For CoSi2 (fluorite), the pressure was sought at which the calculated volume per atom equals 12.28 Å³ within 0.04 Å³. All runs used PBE in GPAW. At 0, 5, 10 and 15 GPa, and at no other setting, runs could be performed.

The search begins at 0 GPa, where the result is 12.92 Å³. So far the result is too high, and pressure lowers the volume per atom. The search therefore moves to 10 GPa, where the value is 12.29 Å³. This lies within the tolerance, so the search ends here.